The task is to find the biaxial strain in the (001) plane at which MgZnO2 (Pmn2_1) has a mean nearest-neighbour distance of 1.991 Å, within 0.001 Å. Each trial is a PBE calculation in VASP. It should be borne in mind that the computations are limited to -0.8, 0, +0.8 and +1.6 %.

A first calculation at +0.8 % yields 1.997 Å.

As the current value is too high and stretching a crystal usually moves its atoms apart, the search moves to 0 %. This gives 1.990 Å.

The value is now close enough to 1.991 Å, and no further runs are needed.